At which biaxial strain in the (010) plane does the mean nearest-neighbour distance of TaVNi6 (Pmm2) reach 2.433 Å, to within 0.002 Å? Calculations with PBEsol in VASP are used to find out. The choice of settings is limited to 0, +1.2, +2.4 and +3.6 %, and no further values can be calculated.

The first run, at 0 %, gives 2.454 Å. With the first setting already at the limit of the range and its result too high, every remaining candidate lies on one side. Next in line is +2.4 %, with a result of 2.432 Å. The value lies inside the tolerance, so the search finishes with two runs. To reach 2.433 Å exactly, interpolation between the runs suggests a setting of about +2.29 %.